### Finding the biaxial strain in the (10-10) plane that gives NaNbS2 (P6_3/mmc) a desired volume per atom

The question here is at which biaxial strain in the (10-10) plane the volume per atom of NaNbS2 (P6_3/mmc) reaches 17.2 Å³, within 0.1 Å³. Calculations with PET-MAD-S 1.6 in UPET 0.3.1 are used to answer it. Calculations are available only at the following settings: -3.6, -2.4, -1.2 and 0 %.

We begin at 0 % and obtain 17.9 Å³.

The value so far is too high. Since stretching a crystal usually gives it more volume, the next setting to try is -1.2 %, which gives 17.6 Å³.

Drawing a straight line through the two most recent results, the target lies at roughly -2.8 %. At the nearest setting, -2.4 %, the result is 17.2 Å³.

This is close enough to 17.2 Å³ to end the search, which took three runs in total.